Calculations with PBEsol, performed in the unnamed plane-wave code, are used to determine the biaxial strain in the (0001) plane at which Lu (hcp) attains a density of 10.543 g/cm³, within 0.020 g/cm³. Calculations can be carried out only at the following settings: 0, +1, +2 and +3 %.

The first run, at +3 %, gives 10.086 g/cm³.
At this stage the result was too low. It is known that stretching a crystal usually lowers its density. Accordingly, the search moved to +2 %, where the calculated value was 10.240 g/cm³.
A straight line through the last two runs reaches the target at about 0.0 %. The nearest available setting, 0 %, gives 10.556 g/cm³.
This satisfies the tolerance. In total the search comprised three runs.

A complete list of the runs, in the order in which they were made, is given in the table below.

```
strain (%),density (g/cm³)
3,10.086
2,10.240
0,10.556
```